This search looks for the share of Se replaced by Te that gives MgCdSeS (Pmm2) a lattice parameter b of 4.302 Å, within 0.007 Å. All runs use PET-OMAD-S in UPET. The available settings are 0, 25, 50, 75 and 100 %. No others can be run.

Starting point: 25 %. Result: 4.208 Å. The value lies below the target. A second run at 75 % should show the direction. It gives 4.282 Å.

By a straight line through the last two results, the target lies near 89 %. 100 % is the closest setting available. It yields 4.319 Å. The search ends without a match. Settings 75 % and 100 % bracket the target of 4.302 Å. Neither is close enough. 100 % comes closest, with 4.319 Å. Interpolating between the two gives about 89 %.